To find a crystal with a change in volume per atom of 2.3 %, within 0.2 %, among 13 point defects in crystals that contain scandium, we calculate the change in volume per atom of the candidates one by one, with HSE06 in the unnamed code.

Before choosing, we list the distance to the site's neighbours of each candidate, which earlier calculations have already provided.

```
candidate    crystal structure                      defect  mean distance to neighbours (Å)
ScInPdPt                 F-43m  Tl-doped, cell of 32 atoms                             2.88
ScPd6Sb                 P4/mmm  Ga-doped, cell of 32 atoms                             2.79
BaScCuSe3                 Cmcm  As-doped, cell of 36 atoms                             2.39
Sc6TeO12                   R-3  Pb-doped, cell of 38 atoms                             2.30
CuScO2                P6_3/mmc   S-doped, cell of 32 atoms                             2.11
Sc6In2O                  Fm-3m  Si-doped, cell of 36 atoms                             3.06
SrSc2O4                   Cmcm  La-doped, cell of 42 atoms                             2.47
ScVO4                 I4_1/amd  Hf-doped, cell of 48 atoms                             1.93
Sc3GeN2               P6_3/mmc  As-doped, cell of 36 atoms                             2.50
Sc5Ge3                P6_3/mcm  Al-doped, cell of 32 atoms                             3.00
ScInCu                P6_3/mmc  Nb-doped, cell of 36 atoms                             3.03
BaSc2Se4O12                P-1  Bi-doped, cell of 38 atoms                             2.02
ScInSe2                    R3m  As-doped, cell of 52 atoms                             2.78
```

In earlier results for point defects in crystals that contain scandium, the distance to the site's neighbours and the change in volume per atom mostly move in opposite directions: a larger distance to the site's neighbours tends to come with a smaller change in volume per atom. This informs which candidate we take.

Our first choice is As-doped ScInSe2. The result is 0.1 %.

The result falls short of the target. Next comes Pb-doped Sc6TeO12, with a smaller distance to the site's neighbours of 2.30 Å, and it gives 2.5 %.

That matches the target of 2.3 %, so this crystal is the one sought.